The search covers 11 films that contain tungsten, with a target density of states near the Fermi level of 0.63 states/eV per atom and a tolerance of 0.04 states/eV per atom. Calculations are made with PBE in CP2K, one candidate at a time. The table below lists the mean nearest-neighbour distance of every candidate, as obtained in earlier calculations.

| candidate | crystal structure | film | mean nearest-neighbour distance (Å) |
|---|---|---|---|
| WSiGe(110) | I4mm | 9.2 Å | 2.5594 |
| NbWO4(010) | Cmmm | 7.0 Å | 1.9580 |
| TiRu2W(110) | P4/mmm | 12.5 Å | 2.6158 |
| WMo2(010) | Fmmm | 11.2 Å | 2.6824 |
| TaW(010) | Cmmm | 4.6 Å | 2.6730 |
| WP(100) | – | 9 Å, P at the surface | 2.4481 |
| W3P2C(100) | – | 9 Å, C at the surface | 2.3037 |
| W3Si4As2(101) | – | 9 Å, As at the surface | 2.5823 |
| Nb2WMo2(100) | – | 13 Å, W at the surface | 2.6595 |
| K2WCl6(111) | Fm-3m | 5.8 Å | 2.5881 |
| TiWN2(10-10) | P-3m1 | 9.8 Å | 2.0520 |

Earlier results for films that contain tungsten show that those with a larger mean nearest-neighbour distance mostly have a higher density of states near the Fermi level. This is used to guide the choice of candidates. A density of states near the Fermi level of 1.38 states/eV per atom is obtained for K2WCl6(111), the first candidate. The result is too high. TiWN2(10-10), whose mean nearest-neighbour distance is smaller at 2.0520 Å, follows and gives 0.37 states/eV per atom. This is too low, so a crystal with a larger mean nearest-neighbour distance is taken next: W3P2C(100), with 2.3037 Å. It gives 0.62 states/eV per atom. This crystal is therefore the one that was sought, and the search ends.